Choosing the biaxial strain in the (001) plane for AlBAs2 (P-4m2) to reach a set Poisson's ratio

Which biaxial strain in the (001) plane gives AlBAs2 (P-4m2) a Poisson's ratio of 0.2429, within 0.0010? To find out, we ran PBEsol calculations in Quantum ESPRESSO 7.5 at several settings. We were able to run the calculations at -1, 0, +1 and +2 %, and at no other settings.

The initial setting is 0 %, and it gives 0.2331.

Because the value lies below the target and the direction is not yet known, we add a run at −1 %. It yields 0.2432.

The search is therefore complete after two runs.

An interpolation between the calculated points places the exact value of 0.2429 near −0.97 %.